### Matching a desired ionisation energy among films with (001) faces

Among 15 films with (001) faces, the search looks for one whose ionisation energy comes to 4.825 eV, give or take 0.100 eV, calculating candidates one by one with PBEsol in Quantum ESPRESSO. What earlier calculations tell us about the band gap of the candidates is summarised in this table.

\begin{tabular}{lrrr}
\hline
candidate & crystal structure & film & band gap (eV) \\
\hline
ZrSO(001) & P2\_13 & 8.5 Å & 1.98 \\
ScInO3(001) & C2/m & 6.6 Å & 2.72 \\
CaMgSi(001) & Pnma & 8.2 Å & 0.21 \\
Y2O3(001) & P-42\_1c & 8.8 Å & 2.41 \\
CsCl(001) & rock salt & 13.8 Å & 4.74 \\
LiScO2(001) & P4\_12\_12 & 9.9 Å & 3.46 \\
Al4GeO8(001) & C2/m & 22.7 Å & 2.11 \\
Al2Ga2SiO8(001) & C2/m & 7.4 Å & 1.69 \\
Li2TiF6(001) & P4\_2/mnm & 13.4 Å & 4.72 \\
CsBaI3(001) & Pnma & 10.1 Å & 3.66 \\
Ti3V2O10(001) & – & 7 Å, V at the surface & 0.23 \\
TiCu4S4(001) & I-42m & 5.2 Å & 0.68 \\
Cu2S(001) & P4\_32\_12 & 13.0 Å & 0.92 \\
PdPtSe4(001) & P2\_1/c & 8.9 Å & 0.34 \\
CaMoO4(001) & I4\_1/a & 11.3 Å & 3.29 \\
\hline
\end{tabular}

In earlier calculations on films with (001) faces, a larger band gap has mostly been accompanied by a higher ionisation energy, which gives the search a sensible direction. To start with, CsCl(001) is calculated and gives 5.826 eV. The value lies above the target. A smaller band gap is needed, and CsBaI3(001), with 3.66 eV, gives 5.578 eV. Joining the last two results with a straight line points to a band gap of about 0.38 eV. Among those still untried, PdPtSe4(001) (0.34 eV) is nearest, and its result is 4.840 eV. That falls inside the tolerance, so this is the crystal the search set out to find.